# Finding the pressure at which Al2TeS (Fmmm) has the wanted volume per atom

We want to find the pressure at which the volume per atom of Al2TeS (Fmmm) comes to 24.0 Å³, to within 0.1 Å³, using r2SCAN calculations in VASP. The calculations can be done at 0, 1, 2 and 3 GPa and at no other settings.

A first run at 1 GPa yields 24.8 Å³.

Our current value was too high. Physics helps here: pressure lowers the volume per atom. That fixes the side of the next setting, 3 GPa, and the run there gave 23.3 Å³.

A straight line through the last two runs reaches the target at about 2.1 GPa. The nearest setting available is 2 GPa, and it gives 24.0 Å³.

This result is inside the tolerance, so the search is complete.